For Al2GaInSb4 (P-4m2), we look for the share of Sb replaced by Ge at which the maximum gap near the Fermi level comes to 0.242 eV, allowing 0.005 eV either way. We use PBE in the unnamed plane-wave code for each calculation. Only the settings 0, 3.12, 6.25 and 12.5 % can be used for the runs, so we have to pick from this list.

The first run, at 12.5 %, gives 0.202 eV. Here is what we know so far: the first run used the end of the range, and its value is too low. The remaining settings all lie on one side of it. Trying 3.12 % next, we get 0.269 eV. The linear estimate from the last two runs is about 6.9 %. The closest setting we can use is 6.25 %, which gives 0.244 eV. Good, that lies within the tolerance of the target value. The search ends here.